Picking a crystal by its density from crystals that contain nitrogen

Suppose we need a density of 7.201 g/cm³, within 0.200 g/cm³, and have 12 crystals that contain nitrogen to choose from. Using PBEsol in VASP 6.6.1, we calculate the density of one candidate after another.

This table lists the known mean atomic mass of each candidate.

```
candidate     structure  mean atomic mass (u)
V3CN2              Amm2                    32
Na3Ga2Tl3N6         P-6                    65
Ga5SbAs2N4         P3m1                    56
ZrNb4N5            C2/m                    53
Sc7GaN8            Pmm2                    31
GeSnN2            I-42d                    55
Al10GaInP6N6         P1                    30
Zr6HfVN8           P2/m                    56
Al3In2P4N            Cm                    45
In2SbN             P3m1                    91
Mg4ZrSi2SnN8         P1                    30
La3Ni2B2N3       I4/mmm                    60
```

Among crystals that contain nitrogen, a higher mean atomic mass mostly goes with a higher density, according to earlier results. This helps us choose. We start with Ga5SbAs2N4. Its density comes out as 6.186 g/cm³. That is too low, so the next crystal should have a higher mean atomic mass: La3Ni2B2N3, with 60 u. It gives 7.251 g/cm³. That matches 7.201 g/cm³ closely enough, and we have found our crystal.